Among 10 crystals of space group I-4m2, we searched for one with a heat capacity at 300 K of 23.3 J/(K·mol of atoms), within 0.1 J/(K·mol of atoms), calculating one candidate at a time with VASP 6.6.1 at the PBEsol level.

Earlier calculations provide the volume per atom for every candidate, as summarized below.

```
candidate  volume per atom (Å³)
Al2GaAsP2                  21.1
Al2InAs2P                  23.6
Al2GaP3                    20.4
AlIn4Sb5                   33.5
AlIn4As5                   27.1
Ga2InAs3                   24.5
In3SbP2                    28.3
AlIn4P5                    24.3
ZnCd2Te3                   32.0
NbNiRuSi2                  13.6
```

For crystals of space group I-4m2, earlier results indicate that the heat capacity at 300 K is mostly higher where the volume per atom is larger. We use this to guide the choice.

1. We began with AlIn4P5, whose heat capacity at 300 K comes out as 22.3 J/(K·mol of atoms).
2. The value lies below the target, and the next candidate, In3SbP2, has a larger volume per atom of 28.3 Å³. It yields 23.3 J/(K·mol of atoms).

Since this lies within the tolerance, this crystal is the one that was looked for, and two runs were needed in all.